Calculations with EAM in LAMMPS were used to find the strain along [001] under uniaxial stress at which the volume per atom of FeMo2 (Fmmm) is 14.622 Å³, within 0.010 Å³. There are no runs outside 0, +1, +2 and +3 %, so intermediate settings cannot be checked.

At 0 % the result is 14.402 Å³.

Current result: too low. Stretching a crystal usually gives it more volume, so the correction points one way, and +1 % is the next run. It gives 14.473 Å³.

From a linear estimate the target lies at about +3.1 %, so next is +3 %, the closest available. It gives 14.621 Å³.

The target was 14.622 Å³, and this result is within the tolerance, which ends the search.